We look among 12 films that contain zirconium for one with an ionisation energy of 5.10 eV, within 0.08 eV. The ionisation energy is calculated with PBEsol in Quantum ESPRESSO, one candidate after another. The following table gives the mean nearest-neighbour distance for each candidate. All values come from earlier calculations.

| candidate | crystal structure | film | mean nearest-neighbour distance (Å) |
|---|---|---|---|
| Ba2ZrO4(001) | I4/mmm | 20.2 Å | 2.261 |
| SrZrO3(001) | Pnma | 5.8 Å | 2.079 |
| ZrO2(100) | P4_2/nmc | 9.0 Å | 2.053 |
| ZrHfO4(110) | I4_1/a | 7.1 Å | 2.008 |
| ZrGeSeO3(001) | – | 10 Å, Se at the surface | 1.940 |
| ZrTiPb2O6(010) | Amm2 | 8.0 Å | 2.014 |
| CaZrNi2Sb2(11-20) | R3m | 8.7 Å | 2.551 |
| ZrHfSe4(100) | I-4m2 | 7.9 Å | 2.547 |
| Zr2SeO3(100) | – | 10 Å, Se at the surface | 2.134 |
| BaSrZr2O6(100) | I-42m | 5.8 Å | 2.101 |
| ZrS2(010) | P2_1/c | 6.3 Å | 2.415 |
| ZrGeO4(100) | Cmmm | 9.8 Å | 1.907 |

For films that contain zirconium, earlier results indicate that the ionisation energy is mostly lower where the mean nearest-neighbour distance is larger. The choice of candidates follows this trend.

We begin with SrZrO3(001), whose ionisation energy comes out at 5.41 eV. To bring the value down, the next candidate is BaSrZr2O6(100), with a larger mean nearest-neighbour distance, namely 2.101 Å. Its result is 5.10 eV. This crystal therefore meets the target of 5.10 eV within the tolerance, and the search ends after two runs.